The task is to find, among 14 crystals of space group R3m, one with a density of 6.91 g/cm³, give or take 0.10 g/cm³. Candidates are calculated one by one with LDA in SIESTA. The candidates and their known values of mean atomic mass are these:

| candidate | mean atomic mass (u) |
|---|---|
| GePbSeC | 92.7 |
| InBiSe3 | 112.1 |
| Si3C | 24.1 |
| Ga4SbAs3 | 78.2 |
| GeSnBi2Se5 | 111.6 |
| Zn4CdSe2S3 | 62.8 |
| Zn3HgPbS5 | 76.4 |
| Ti4MoC2N3 | 35.3 |
| NbVBC | 41.7 |
| TaVSiC | 68.0 |
| GeSnTeS | 87.8 |
| InSbTe3 | 123.9 |
| NbPCl | 53.1 |
| TaSbC2 | 81.7 |

Among crystals of space group R3m, a higher mean atomic mass has usually gone hand in hand with a higher density. That pattern steers the search.

First up is Ga4SbAs3: its density comes out at 5.43 g/cm³. That is too low, so the next candidate should have a higher mean atomic mass: GeSnBi2Se5, with 111.6 u. It gives 6.89 g/cm³. That settles it: this is the crystal that meets the target of 6.91 g/cm³.